This section records a search for the strain along [111] under uniaxial stress at which the minimum optical phonon frequency of ZnO (zinc blende) equals 380.62 cm⁻¹ to within 0.70 cm⁻¹. All runs used PBEsol in GPAW 26.7.0. I can only run the calculation at the following settings: -3, -1.5, +1.5 and +3 %.

At -1.5 %, the first run gives 387.90 cm⁻¹. That is too high, and one run does not show which way to go, so I made a second run at +3 %. It gives 375.03 cm⁻¹. The linear estimate from the last two runs is about +1.0 %. I used +1.5 %, the nearest setting available, and it gives 380.48 cm⁻¹. The result meets the target of 380.62 cm⁻¹ within the tolerance, so the search ends after three runs.